# Tuning the lattice parameter b of Al3B4N7 (Cm) by pressure

This run series determines the pressure at which the lattice parameter b of Al3B4N7 (Cm) reaches 6.14 Å, within 0.04 Å. Each run is an rVV10 calculation in the unnamed code. Runs are possible only at the following settings: 0, 2, 4 and 6 GPa.

A first calculation is made at 0 GPa. It returns 6.67 Å.

The value so far is too high. Since pressure usually shortens the lattice parameters, the next setting is taken from the side this points to. That setting is 2 GPa. It gives 6.34 Å.

The linear estimate through the two latest points is 3.2 GPa. Rounded to an available setting, this is 4 GPa. The calculation there gives 6.13 Å.

The target of 6.14 Å is reached within the tolerance. The search stops after three runs.